Which of the crystals of space group R-3m that contain sulfur has the formation energy we are after?

Using rVV10 in the unnamed plane-wave code, we look for a crystal with a formation energy of -0.351 eV/atom, within 0.010 eV/atom, among 10 crystals of space group R-3m that contain sulfur. The candidates are calculated one by one.

The following table gives the known mean atomic mass for each candidate.

```
candidate   mean atomic mass (u)
GeSnSb4S8                   66.8
PbBi2Te2S2                 134.9
Sb2As2S3                    69.9
Hg2SeS                     128.1
Sb2P2S3                     57.4
PbAs2Te2S2                  96.6
Bi8S9                      115.3
PbSb2Te2S2                 110.0
Bi2Sb2S3                   108.2
GeSb2S4                     63.5
```

Earlier results tell us something useful here: among crystals of space group R-3m that contain sulfur, the formation energy is mostly lower when the mean atomic mass is higher. The choice of candidates follows this trend. We start with Bi8S9. Its formation energy is -0.431 eV/atom. That is too low, so the next candidate should have a lower mean atomic mass: Bi2Sb2S3, with 108.2 u. It gives -0.354 eV/atom. We are within the tolerance now, so the search stops here with this crystal after two runs.